### Dependence of the volume per atom of Zn2SeS (P-4m2) on biaxial strain in the (001) plane

Target: volume per atom of Zn2SeS (P-4m2) equal to 21.86 Å³ (tolerance 0.02 Å³). Varied: biaxial strain in the (001) plane. Method: PBE, SIESTA 5.4.2. Runs exist for -1, 0, +1 and +2 % only. Other settings are not covered.

A first calculation at 0 % gives 21.71 Å³.

The current value is too low. Since stretching a crystal usually gives it more volume, the next setting is +1 %, which gives 21.86 Å³.

The result matches 21.86 Å³ within the tolerance. The search ends after two runs.